Identifying a crystal with the required volume per atom from among crystals of two elements

Which of 15 crystals of two elements has a volume per atom of 13.4 Å³, within 0.6 Å³? Candidates are calculated one by one, using PBE+D3(BJ) in ABINIT.

Each candidate's mean atomic mass is known in advance, as shown here.

```
candidate  structure  mean atomic mass (u)
TiSi2           Cmcm                 34.68
FeO        rock salt                 35.92
SiP        CsCl type                 29.53
CdSe        wurtzite                 95.69
TiRh          P4/mmm                 75.39
HfB2          P6/mmm                 66.70
NbRh          P4/mmm                 97.91
TiTe2      CdI2 type                101.02
PdTe2      CdI2 type                120.54
LiO           P4/mmm                 11.47
TiAl3         I4/mmm                 32.20
SnSe2      CdI2 type                 92.22
NbTe         WC type                110.25
PtSn       NiAs type                156.90
LaN           P4/nmm                 76.46
```

For crystals of two elements, previous results indicate that the volume per atom is mostly larger where the mean atomic mass is higher. The choice of the next candidate follows this trend.

Starting with TiTe2, the volume per atom comes out at 25.4 Å³. The value exceeds the target. We therefore moved to SiP, whose mean atomic mass is lower at 29.53 u, and obtained 13.6 Å³. The result lies within tolerance of the target of 13.4 Å³, so the search closes with this crystal.